**Searching crystals of three elements for a given effective electron mass**

The aim is to find, among 8 crystals of three elements, one with an effective electron mass of 0.367 mₑ, within 0.010 mₑ. Candidates are calculated one by one with PBE in Quantum ESPRESSO 7.5. Before these calculations, each structure was relaxed with r2SCAN.

Earlier calculations give the band gap of each candidate:

| candidate | band gap (eV) |
|---|---|
| HfGeO4 (P-6m2) | 4.419 |
| LaAgO2 (R-3m) | 2.961 |
| CaHfO3 (cubic perovskite) | 3.792 |
| RbAgCl2 (P-3m1) | 2.564 |
| CsAgCl2 (P-3m1) | 2.623 |
| KAgCl2 (P-3m1) | 2.650 |
| TiAl2Ru (F-43m) | 0.473 |
| CaSnO3 (cubic perovskite) | 1.853 |

Among crystals of three elements, a larger band gap has mostly gone with a larger effective electron mass in earlier results. The choice follows this trend.

1. The search starts with KAgCl2, which gives 0.387 mₑ.
2. Above the target. RbAgCl2 has a smaller band gap, 2.564 eV, and gives 0.369 mₑ.

After two runs, RbAgCl2 reaches the target with 0.369 mₑ.